The goal is an effective hole mass of 1.11 mₑ for Pb7Bi4Se13 (C2/m), give or take 0.05 mₑ. The question is what strain along [100] under uniaxial stress gets there. We use LDA calculations in CP2K 2026.2 to find out. Runs were possible at a fixed set of settings only. These were -1, -0.5, 0, +0.5 and +1 %.

At -1 %, the calculation gives 0.79 mₑ.

The first run sat at one end of the range of settings, and its value was too low. That leaves only settings on one side. The next run uses 0 %. It gives 1.11 mₑ.

This is close enough to the target of 1.11 mₑ. The search stops after two runs.